## Selecting from crystals that contain silicon by minimum direct gap

revTPSS calculations in VASP, one candidate at a time, are used to find which of 10 crystals that contain silicon reaches a minimum direct gap of 1.3 eV within 0.1 eV. Before these calculations, each structure was relaxed with r2SCAN.

For guidance, the mean atomic mass of each candidate is listed:

\begin{tabular}{lr}
\hline
candidate & mean atomic mass (u) \\
\hline
SiGeO4 (P321) & 27.45 \\
CdAg2SiTe4 (I-42m) & 108.33 \\
Si2GePbO8 (P3m1) & 38.67 \\
SiGe5N8 (Pm) & 35.95 \\
Si3SnO8 (Immm) & 27.58 \\
Mg3SiGe2N6 (C2/m) & 27.53 \\
Si3As3N (P6\_3/m) & 46.15 \\
Si2GePbO8 (P3) & 38.67 \\
SiC (R3m) & 20.05 \\
Hg2SiH2O5 (Imm2) & 51.13 \\
\hline
\end{tabular}

Among crystals that contain silicon, a higher mean atomic mass has mostly gone with a smaller minimum direct gap in earlier results, and this guides the search.

The first candidate, Si2GePbO8 (P3), gives 2.2 eV. This is too high, so a crystal with a higher mean atomic mass follows: Hg2SiH2O5 (51.13 u), giving 1.2 eV. This crystal fulfils the requirement, and the search is complete after two runs.